For PbTe (rock salt), we search for the biaxial strain in the (001) plane that yields a minimum direct gap of 0.714 eV within 0.010 eV, running MS2 calculations in GPAW 26.7.0. We restrict the runs to -3, -1.5, 0, +1.5 and +3 %, and no intermediate settings are computed.

The search starts at 0 %, where the result is 0.652 eV.

The first value is too low, but the way up is not yet clear. A run at −3 % gives 0.409 eV.

The step takes us away from the target, so the next run goes the opposite way, to +1.5 %, and yields 0.714 eV.

This meets the target of 0.714 eV within the tolerance, so no further runs are needed.